Aim: find the share of W replaced by Mo at which W2SeS3 (single layer) has a lattice parameter a of 3.2738 Å (tolerance 0.0040 Å). Method: GFN1-xTB, run in tblite. Possible settings for the runs: 0, 25, 50, 75 and 100 % only.

Run 1, at 100 %, gives 3.3003 Å.

An end setting was used first and its value is too high. Only one side is left to search, and 75 % comes next, with 3.2760 Å.

Inside the tolerance, so search finished. Total: two runs.